It was to be determined which of 15 crystals that contain strontium has a transverse speed of sound of 1.8 km/s within 0.1 km/s. Candidates were calculated one after the other using the unnamed plane-wave code at the r2SCAN level. The table below gives the mean nearest-neighbour distance of each candidate, as obtained in earlier calculations.

```
candidate	structure	mean nearest-neighbour distance (Å)
SrNbO3	cubic perovskite	2.1862
Ba2SrF6	P-3m1	2.5789
SrNiWAs2	I-4m2	2.6195
Sr4GeSnO8	C2/m	2.0900
SrCaTe2	P4/mmm	3.2769
SrTiO3	I4/mcm	2.0989
Sr3MgO4	P4/mmm	2.3057
Sr3TaGa3Si2O14	P321	1.8354
Sr3Ti2RuO9	P-3m1	2.1138
BaSrZrTiO6	F-43m	2.1630
Sr2FeBiO6	Fm-3m	2.1679
Sr2LiReO6	Fm-3m	2.0695
SrVNiAs2	I-4m2	2.5927
Sr2TiTaNi2As4	C222	2.6446
SrCd	CsCl type	3.4987
```

Earlier results for crystals that contain strontium show that those with a larger mean nearest-neighbour distance mostly have a lower transverse speed of sound. This is used to guide the choice of candidates. The first candidate was Sr3TaGa3Si2O14, for which a transverse speed of sound of 3.2 km/s was obtained. Since the last result was too high, a candidate with a larger mean nearest-neighbour distance was taken. For Ba2SrF6 (2.5789 Å), 2.4 km/s was obtained. Drawing a straight line through the previous two results pointed to a mean nearest-neighbour distance of about 3.1365 Å. Among those left, SrCaTe2 (3.2769 Å) was closest. Its result was 2.3 km/s. A result above the target was obtained, so SrCd was selected, having a larger mean nearest-neighbour distance of 3.4987 Å. The calculation gave 1.8 km/s. This crystal meets the tolerance and is recorded as the result of the search, which required four runs.